### Finding the biaxial strain in the (001) plane at which GeO2 (rutile) reaches a given volume per atom

Exercise: at which biaxial strain in the (001) plane does the volume per atom of GeO2 (rutile) reach 9.799 Å³, within 0.040 Å³? We answer this with PBE calculations in CP2K. Consider only -3, -1.5, 0, +1.5 and +3 %, since runs at any other setting are not possible here.

The run at -1.5 % returns 9.684 Å³. With the value too low, the next setting is chosen on the side indicated by the fact that stretching a crystal usually gives it more volume. This is 0 %, and the result is 9.887 Å³. The settings -1.5 % and 0 % are neighbours, and the target 9.799 Å³ lies between their results, but neither result is within the tolerance. The closer of the two is 0 %, with 9.887 Å³. Linear interpolation between the two results reaches the target at about -0.7 %.